It is to be found which of 14 films with (010) faces reaches an electron affinity of 2.0 eV to within 0.1 eV. For this, HSE06@PBE calculations in GPAW 26.7.0 are run on one candidate at a time. Before the values were calculated, the structures were relaxed with PBE.

The following table lists the band gap of the candidates, taken from earlier calculations.

```
candidate,crystal structure,film,band gap (eV)
Cd3TeSeS(010),Imm2,8.8 Å,1.8
ZnSiN2(010),Pna2_1,9.5 Å,3.8
Ge3TeSeS(010),Cm,10.0 Å,1.1
HfO2(010),Pca2_1,5.1 Å,5.2
Al2Ga2AsP3(010),Cm,5.9 Å,1.8
AlInO3(010),Cc,9.2 Å,3.7
ZrHfO4(010),–,"10 Å, O at the surface",5.1
AlGa5As6(010),Cm,6.1 Å,0.9
ZnCdHgTe3(010),Cm,9.2 Å,1.8
BaAg2SnSe4(010),I222,11.6 Å,1.9
AlGa2N3(010),Imm2,19.1 Å,3.3
CaMgF4(010),Cmmm,10.7 Å,7.8
HfPbS3(010),Pnma,5.7 Å,2.7
Ga2Te3(010),Cc,6.4 Å,1.2
```

For films with (010) faces, it is known from earlier results that a larger band gap mostly goes with a smaller electron affinity. Candidates are chosen with this in mind.

A first calculation was made for HfPbS3(010), giving 3.7 eV. The last result lies above the target, which points to a crystal with a larger band gap. CaMgF4(010), at 7.8 eV, produces 2.0 eV. The target of 2.0 eV is met by this crystal, so the search is ended here.